We want to find the pressure at which the lattice parameter c of Co2Ni2RuSi10 (I4mm) comes to 26.9479 Å, to within 0.0400 Å, using PET-MAD-S 1.6 calculations in UPET 0.3.1. Only the settings 0, 4, 8 and 12 GPa are available for runs.

At 0 GPa, the starting point, the result is 27.5107 Å. Our current value was too high. Physics helps here: pressure usually shortens the lattice parameters. That fixes the side of the next setting, 8 GPa, and the run there gave 27.0426 Å. We are closer but not there yet, so we continued in the same direction to 12 GPa. It gives 26.8429 Å. The target of 26.9479 Å lies between the results for 8 GPa and 12 GPa, which are neighbouring settings, but neither result falls within the tolerance. The closest is 8 GPa, at 27.0426 Å. A straight line between the two results reaches the target at about 9.9 GPa.

Here is the full list of runs described in this section, in the order in which they were carried out.

```
pressure (GPa)    c (Å)
0               27.5107
8               27.0426
12              26.8429
```